The task is to find which of 11 crystals of space group C222 has a bulk modulus of 155.18 GPa, within 5.00 GPa. The bulk modulus is calculated one candidate at a time with SevenNet-0 in SevenNet.

Earlier calculations give the mean nearest-neighbour distance for every candidate, listed here:

| candidate | mean nearest-neighbour distance (Å) |
|---|---|
| Ti3WO8 | 1.96 |
| Al6P5N | 2.19 |
| CuAuSn8 | 2.83 |
| Zr2HfSiO8 | 1.94 |
| Al8NiCuIr2 | 2.54 |
| In6P5N | 2.43 |
| CoAuSn8 | 2.72 |
| ZrHfNb2O8 | 2.05 |
| Ta2NbSi6 | 2.58 |
| Ga6P5N | 2.26 |
| K4AuPd3Pb4 | 3.03 |

The choice is guided by earlier results for crystals of space group C222: in those, a larger mean nearest-neighbour distance mostly came with a lower bulk modulus.

1. The first candidate is CoAuSn8, and its bulk modulus comes out at 51.67 GPa.
2. The result is below the target. I therefore moved to a crystal with a smaller mean nearest-neighbour distance, namely ZrHfNb2O8 (2.05 Å), which gives 153.50 GPa.

That is close enough to 155.18 GPa, so the search stops with this crystal.